# Determination of the biaxial strain in the (0001) plane at which Ru (hcp) attains a prescribed strain normal to the plane

The task is to find the biaxial strain in the (0001) plane at which the strain normal to the plane of Ru (hcp) reaches -0.9 %, within 0.2 %. This is answered by calculations with CHGNet 0.3.0 in the chgnet package. A run may be performed at each of the settings -1.6, -0.8, +0.8 and +1.6 %, but at no other setting.

A first run is made at +1.6 %. It gives -1.8 %. The result so far is too low, and since a crystal that is stretched in a plane usually gets thinner across it, the setting -0.8 % is the appropriate next step. It gives 1.0 %. A linear estimate from the last two results places the target at about +0.83 %. The closest setting available, +0.8 %, gives -0.9 %. The target is thus met within the tolerance, and the search concludes after three runs.